A search over biaxial strain in the (110) plane for a target in-plane stress of Mg2ZnCdO4 (P4/mmm)

At which biaxial strain in the (110) plane does Mg2ZnCdO4 (P4/mmm) have an in-plane stress of 2.63 GPa, within 0.60 GPa? We answer this question with PBEsol calculations in VASP 6.6.1. The calculations are possible at -2, -1, +1 and +2 % and at no other setting.

At +2 %, our first run yields 5.69 GPa. So far the result is too high. We know that more stretching needs more tensile stress. This points to +1 %, which yields 2.91 GPa. Since the value is within the tolerance, the search ends.